The transverse strain of GaInP2 (P-4m2) should reach -0.377 %, within 0.040 %. The strain along [001] under uniaxial stress needed for this is found by GFN1-xTB calculations in tblite 0.8.0. Calculations are available only at -1, -0.5, +0.5 and +1 %.

At -0.5 %, the first run yields 0.175 %.

The current value is too high, and a crystal that is stretched in one direction usually shrinks across it. The search therefore moves to +0.5 %, which yields -0.184 %.

Fitting a straight line to the last two runs puts the target near +1.04 %. At +1 %, the nearest available setting, the result is -0.357 %.

This is within tolerance of the target, -0.377 %, and the search ends after three runs.